Exercise: at which biaxial strain in the (0001) plane does the minimum direct gap of AlN (wurtzite) reach 5.143 eV, within 0.020 eV? Calculations with HSE03 in VASP answer this. Structures: relaxed with PBEsol before the calculations reported here. We may compute the crystal at -0.75, 0, +0.75 and +1.5 % and at no other setting.

Start at 0 %: the result is 5.292 eV. One run above the target fixes no direction, so a second is made at +0.75 %, giving 5.130 eV. This is within the tolerance, and the search stops here, after two runs.